The aim is to find the biaxial strain in the (001) plane at which the density of ZrTiO4 (I-4m2) equals 4.22 g/cm³, within a tolerance of 0.01 g/cm³. The calculations use PET-OMat-S in UPET. The set of settings at which calculations were possible is limited to 0, +1.5, +3 and +4.5 %.

The first calculation, at 0 %, gives 4.28 g/cm³. The search has so far produced a value that is too high. As stretching a crystal usually lowers its density, the next run is made at +1.5 %, which returns 4.23 g/cm³. With this result inside the tolerance, the search is complete after two runs.